Which of 11 crystals that contain tantalum has a density of 9.84 g/cm³ within 0.30 g/cm³? To answer this, the density was calculated candidate by candidate using LDA in VASP. The following table lists the known mean atomic mass of each candidate.

| candidate | mean atomic mass (u) |
|---|---|
| TaAlSiGeO8 (I-4m2) | 36.39 |
| Li2TaNbO6 (C2) | 38.37 |
| TaNb5N6 (C2/m) | 60.79 |
| Zr2HfTaNb4W4 (Pmm2) | 137.41 |
| TaCrC2 (P-6) | 64.24 |
| Ca2TaSbO6 (I4/m) | 47.89 |
| TaAl5Si2C4 (P-3m1) | 35.01 |
| TaNbCr2CN3 (P4mm) | 53.98 |
| TiTaWMo (Cmm2) | 127.15 |
| Ta2HgMo (Heusler) | 164.61 |
| YTaO4 (I-4m2) | 55.64 |

Within crystals that contain tantalum, earlier results link a higher mean atomic mass to a higher density in most cases. The candidates were chosen on this basis. The search starts with TiTaWMo, which gives 13.47 g/cm³. To lower the result, a candidate with a lower mean atomic mass was selected: TaCrC2, with 64.24 u. It gives 10.50 g/cm³. Connecting the last two results by a straight line gives a mean atomic mass of about 50.26 u for the target. The next candidate, Ca2TaSbO6 (47.89 u), gives 6.05 g/cm³. From a straight line through the previous two results, the target corresponds to a mean atomic mass of about 61.82 u. TaNb5N6, at 60.79 u, is nearest among those left. Its result is 9.64 g/cm³. The result matches the target of 9.84 g/cm³ within the tolerance, so this is the crystal sought.